Problem: find the share of S replaced by Se for which the maximum zone-centre vibration frequency of FeS2 (Pnnm) equals 408 cm⁻¹ within a tolerance of 8 cm⁻¹. Calculations use PBEsol in VASP 6.6.1. Consider only 0, 25, 50, 75 and 100 %, since runs at any other setting are not possible here.

Start with 75 %. The result is 386 cm⁻¹. The value is below the target, and a single point gives no direction. We therefore try 100 %, which gives 327 cm⁻¹. Wrong direction. We try 25 % instead, which gives 450 cm⁻¹. From the last two runs, a linear estimate gives 51 %. The run at the nearest setting, 50 %, yields 412 cm⁻¹. The tolerance is satisfied, and the search is complete.